## Search among films with (11-20) faces that contain sulfur for a given electron affinity

Problem: which of 8 films with (11-20) faces that contain sulfur has an electron affinity of 2.386 eV, within 0.050 eV? The electron affinity is calculated with r2SCAN in GPAW, one candidate at a time. Previous calculations provide the band gap of all candidates. They are collected in the following table.

```
candidate        crystal structure    film  band gap (eV)
NaYS2(11-20)                  R-3m   8.0 Å           2.84
LiCuS(11-20)              P6_3/mmc   9.7 Å           2.53
Sn3TeSeS(11-20)               P3m1   8.5 Å           1.00
CdZnS2(11-20)                  R3m  11.8 Å           2.27
PbS(11-20)                  P6_3mc   4.1 Å           2.10
GeSnSeS(11-20)                 R3m   4.0 Å           1.36
Cd2SeS(11-20)                 R-3m   7.8 Å           0.53
ZnHgS2(11-20)                  R3m   5.9 Å           1.94
```

In earlier results for films with (11-20) faces that contain sulfur, the band gap and the electron affinity mostly move in opposite directions: a larger band gap, a smaller electron affinity. This trend guides the search among the candidates. First candidate: CdZnS2(11-20), with 3.971 eV. Too high, so a larger band gap is chosen: NaYS2(11-20), at 2.84 eV. Result: 2.374 eV. The result is within the tolerance, so this is the crystal that was looked for.